## Biaxial strain in the (001) plane as a means of fixing the mean nearest-neighbour distance of YAl4GaN6 (Cm)

The question is at which biaxial strain in the (001) plane the mean nearest-neighbour distance of YAl4GaN6 (Cm) comes to 1.9256 Å to within 0.0006 Å. It is answered by calculations with PBE in VASP. The available settings are limited to -0.5, 0, +0.5 and +1 %, and each run uses one of these.

First setting: 0 %. Result: 1.9269 Å. At this stage the result is too high, and stretching a crystal usually moves its atoms apart. Setting -0.5 % is therefore run next. It gives 1.9238 Å. The search ends without a match. Settings -0.5 % and 0 % are adjacent, and their results bracket the target of 1.9256 Å, yet both fall outside the tolerance. The closest is 0 %, giving 1.9269 Å. Linear interpolation between them places the target at about -0.21 %.